The question is which pressure gives KZr2BiO6 (Pmm2) a lattice parameter a of 4.1313 Å, within 0.0050 Å. Runs at several settings with MACE-MPA-0 in MACE 0.3.16 answer it. For reference, the available settings are 0, 2.5, 5 and 10 GPa, and no others.

At 10 GPa, the first calculation yields 4.0828 Å.

It is known that pressure usually shortens the lattice parameters. With the current value too low, the next setting to try is 2.5 GPa, which yields 4.1576 Å.

A linear estimate from the last two runs puts the target near 5.1 GPa. The closest setting that can be used is 5 GPa, and it gives 4.1307 Å.

With this, the target of 4.1313 Å is reached within the tolerance, and no further runs are needed.